# Setting the band gap of Sc3AlIn2N6 (P3m1) by adjusting the biaxial strain in the (0001) plane

Which biaxial strain in the (0001) plane brings the band gap of Sc3AlIn2N6 (P3m1) to 0.68 eV, give or take 0.01 eV? The calculations below, done with PBEsol in VASP, settle it. Keep in mind that calculations could only be done for -0.75, 0, +0.75 and +1.5 %.

Starting at 0 %, the result is 0.59 eV.

To see which way to go from a value that is too low, a second run at +1.5 % is needed. It gives 0.68 eV.

That is within tolerance of the target, so the search stops here.